## Matching a target band gap within crystals that contain zinc

Which of 14 crystals that contain zinc has a band gap of 0.8 eV, within 0.1 eV? Band gap is calculated one candidate at a time with r2SCAN in VASP. All structures had been relaxed with PBEsol before these calculations. The candidates, with mean atomic mass as already known:

```
candidate            mean atomic mass (u)
LaTaZn2N4 (I-4m2)                    63.3
SrCa3Zn2N4 (Amm2)                    39.5
MgZn2CdGe2O8 (Imm2)                  38.6
ZnPbTeSe (R3m)                      119.8
Cs6ZnSnTe6 (Cm)                     124.8
MgZn2CdSe2S2 (Cm)                    61.2
KZnAs (P6_3/mmc)                     59.8
Zn2CdHgP2Br2 (Pmm2)                  83.2
Zn2PI (R-3m)                         72.2
Mg2ZnAl2Si3N8 (Pm)                   22.8
CaZn2Pb2 (P4/nmm)                   117.0
ZnInPt (Imma)                       125.1
ZnCdSe2O6 (P2_1/c)                   43.2
Mg3ZnGe4O12 (C2)                     31.0
```

The choice is guided by earlier results for crystals that contain zinc: where the mean atomic mass is higher, the band gap is mostly smaller.

The first candidate, Mg2ZnAl2Si3N8, gives 2.6 eV. To bring the result down, Zn2PI was tried, having a higher mean atomic mass of 72.2 u. It gives 0.0 eV. By a straight line through the last two points, the target lies near 57.0 u in mean atomic mass. KZnAs (59.8 u) is nearest and gives 0.9 eV. This crystal meets the target of 0.8 eV within tolerance. Search ends.